Picking one of the crystals of space group C2 by its effective hole mass

The search covers 10 crystals of space group C2, looking for an effective hole mass of 2.6 mₑ within 0.1 mₑ. I calculated the effective hole mass for one candidate at a time, with r2SCAN in the unnamed plane-wave code. Previous calculations provide the minimum direct gap of all candidates, as follows:

```
candidate	minimum direct gap (eV)
Si2GeCO8	5.5
Ga2Cu2Te3S	0.8
Al2In2S5O	1.2
Cd3Cu2Sn3O8	0.9
Lu4S5O	2.9
In2Ag2SeS3	0.7
Al2Cu2SeS3	2.0
ZnAg2SiSe2S2	1.4
Zn2Ge2Sb3P	0.4
Si5Ge6Sn	0.8
```

A helpful pattern from earlier work on crystals of space group C2 is that those with a larger minimum direct gap mostly have a larger effective hole mass. We can use that to decide which candidate to try.

The first candidate is Zn2Ge2Sb3P, and its effective hole mass comes out at 0.1 mₑ. This is less than the target, which points toward a larger minimum direct gap. Lu4S5O, with 2.9 eV, gives 1.0 mₑ. Too low, so the next choice is a crystal whose minimum direct gap is larger. That is Si2GeCO8, at 5.5 eV, and it comes out at 2.6 mₑ. That is close enough to 2.6 mₑ, so the search stops with this crystal.